**Finding the strain along [001] under uniaxial stress at which LuVO4 (I4_1/amd) reaches a set maximum zone-centre phonon frequency without LO shift**

Sought is the strain along [001] under uniaxial stress that brings the maximum zone-centre phonon frequency without LO shift of LuVO4 (I4_1/amd) to 918.1 cm⁻¹, to within 0.6 cm⁻¹, as calculated with r2SCAN in the unnamed code. At settings other than 0, +1.5, +3 and +4.5 %, no runs are possible.

At 0 %, the first run gives 922.4 cm⁻¹. Result of the first run: too high, at an extreme setting. That leaves the settings on one side only. Next: +3 %, which gives 914.0 cm⁻¹. From the last two runs, a linear estimate gives about +1.5 %. Of the settings available, +1.5 % is nearest: 917.9 cm⁻¹. Since this lies within the tolerance of the target value, no further runs are needed.